### Target minimum direct gap for Sb2Te2Se (R3m): a search over strain along [11-20] under uniaxial stress

Using VASP 6.6.1 with r2SCAN+rVV10, the search determines the strain along [11-20] under uniaxial stress at which the minimum direct gap of Sb2Te2Se (R3m) equals 0.514 eV, within a tolerance of 0.004 eV. The structures used here were relaxed beforehand with r2SCAN+D3(BJ), a separate method from the one used for the properties. Runs are possible only at the following settings: -1, 0, +1 and +2 %.

Starting at 0 %, the workflow obtains 0.541 eV. As the result is too high and the direction of change is not yet known, the workflow tries +2 % next and obtains 0.467 eV. Following a straight line through the previous two runs, the target should lie near +0.7 %. The nearest setting that can be used is +1 %, and it yields 0.515 eV. With this, the target of 0.514 eV is met within the tolerance, and no further runs are needed.